The question is which of 12 crystals of space group I-42m has a density of 5.58 g/cm³, within 0.07 g/cm³. I calculate the density with r2SCAN in the unnamed code, one candidate at a time.

Known values of the mean atomic mass for all candidates:

| candidate | mean atomic mass (u) |
|---|---|
| Cu2ZnSnSe4 | 78 |
| Ga4P3N | 48 |
| Al3GaSb4 | 80 |
| Cd3HgTe4 | 131 |
| GaIn3As4 | 89 |
| In4BiP3 | 95 |
| SbS4 | 50 |
| Ga3InAs4 | 78 |
| B4AsN3 | 20 |
| Cd3HgS4 | 83 |
| Ga4AsN3 | 49 |
| AlB3Sb4 | 68 |

My choice follows a trend from earlier results for crystals of space group I-42m: a higher mean atomic mass mostly means a higher density.

For GaIn3As4, the first candidate, I get 5.50 g/cm³. Below the target, so next comes In4BiP3, whose mean atomic mass is higher at 95 u. It gives 5.55 g/cm³. This is the crystal I was looking for, so the search ends here.